## Finding a given volume per atom among crystals of two elements

A volume per atom of 6.32 Å³, within 0.70 Å³, is sought among 13 crystals of two elements. The volume per atom of each candidate is obtained separately from a PBE calculation in VASP.

Already known for all of them, the mean atomic mass is shown in the following table.

\begin{tabular}{lr}
\hline
candidate & mean atomic mass (u) \\
\hline
C3N (P6\_3/mmc) & 13 \\
Zn6O (R-3m) & 58 \\
KRe3 (P4/mmm) & 149 \\
CsCo3 (Cu3Au type) & 77 \\
As3P (P6\_3/mmc) & 64 \\
LiF (P3\_121) & 13 \\
Al4Ga3 (R-3m) & 45 \\
HfPb2 (CdI2 type) & 198 \\
Rb2H3 (P6/mmm) & 35 \\
Zn2Sb3 (R-3c) & 99 \\
BaMo3 (P6\_3/mmc) & 106 \\
Ta2Mo (cubic Laves) & 153 \\
Y3B (Cu3Au type) & 69 \\
\hline
\end{tabular}

For crystals of two elements, earlier calculations indicate that where the mean atomic mass is higher, the volume per atom is mostly larger as well. This trend steers the search.

Starting with CsCo3, the calculation gives 16.29 Å³.

As the result is too high, the search moves to a lower mean atomic mass and takes C3N (13 u), which comes out at 6.12 Å³.

The value is close enough to the target of 6.32 Å³, so the search ends with this crystal.